To find which of 10 crystals of space group P3m1 reaches an effective electron mass of 0.648 mₑ within 0.020 mₑ, we ran r2SCAN calculations in VASP, one candidate at a time.

The table below lists the band gap of each candidate, taken from earlier calculations.

```
candidate    band gap (eV)
Cd4Hg2Se3S3          0.369
MgZn3Te2S2           1.020
TiCdN2               0.944
AlAgS2               2.317
K3NaTeSeO8           3.591
SrHfS3               1.513
Ge2SnTe2Se           0.582
HgPb3S4              1.026
Zn2CdTeSe2           0.299
InBN2                1.186
```

The choice followed earlier results for crystals of space group P3m1, in which a larger band gap was mostly accompanied by a larger effective electron mass.

A first calculation for AlAgS2 gave 0.224 mₑ. Since the result was too low, we chose K3NaTeSeO8, with a larger band gap (3.591 eV). Its result was 0.655 mₑ. This was the crystal we were looking for, so the search ended after two runs.